**Selecting from crystals that contain indium by effective electron mass**

Among 8 crystals that contain indium, one with an effective electron mass of 0.07 mₑ (tolerance 0.01 mₑ) is sought. The effective electron mass is calculated candidate by candidate using rSCAN in VASP. All structures used here had previously been relaxed with PBE.

Earlier calculations give the following minimum direct gap for the candidates:

```
candidate	minimum direct gap (eV)
In2Ge2O7 (C2/m)	2.3
Sc2GaInO6 (P-6m2)	2.9
GaIn2BN4 (Cm)	0.6
Al3In2Sb4As (Imm2)	0.7
Al3InP4 (P3m1)	2.1
Lu2GaInO6 (P-6m2)	2.9
GaInN2 (P3m1)	0.5
MgIn4CdO8 (F-43m)	1.9
```

Earlier results for crystals that contain indium show that those with a larger minimum direct gap mostly have a larger effective electron mass, which guides the choice of candidate.

Starting with Sc2GaInO6, the result is 0.41 mₑ. This is too high, so a crystal with a smaller minimum direct gap is tried next: GaInN2, whose minimum direct gap is 0.5 eV. It gives 0.07 mₑ. With 0.07 mₑ, GaInN2 meets the target of 0.07 mₑ. This required two runs in all.